### Screening crystals that contain gadolinium by elastic constant C12

We search 11 crystals that contain gadolinium for one with an elastic constant C12 of 62.0 GPa, within 5.0 GPa. One candidate at a time is calculated with PET-OMat-S in UPET. Before choosing, we collect what is already known. Earlier calculations provide the mean nearest-neighbour distance for each candidate:

| candidate | mean nearest-neighbour distance (Å) |
|---|---|
| GdCo2GeSn (I4mm) | 2.5295 |
| GdB3C3 (R3m) | 1.6629 |
| GdMg2Pt9 (R-3m) | 2.7556 |
| LaGdCo4 (F-43m) | 2.6951 |
| GdHgPb (P6_3/mmc) | 3.1520 |
| GdScIr4 (F-43m) | 2.8045 |
| GdIr3 (R-3m) | 2.7491 |
| GdAgHgPt (F-43m) | 3.0284 |
| GdIn (CsCl type) | 3.2938 |
| GdLuTe2 (R-3m) | 3.0495 |
| GdCrGe3 (P6_3/mmc) | 2.6052 |

Among crystals that contain gadolinium, a larger mean nearest-neighbour distance mostly goes with a lower elastic constant C12, as earlier results show. We use this to choose among the candidates. Candidate 1 is GdScIr4, with a calculated elastic constant C12 of 161.6 GPa. The result is above the target. The next choice is a crystal with a larger mean nearest-neighbour distance: GdIn, at 3.2938 Å. It gives 55.9 GPa. Linear estimate: a mean nearest-neighbour distance of about 3.2656 Å. Nearest candidate left: GdHgPb, with 3.1520 Å. Result: 61.1 GPa. This crystal meets the target of 62.0 GPa within the tolerance. The search ends here, after three runs.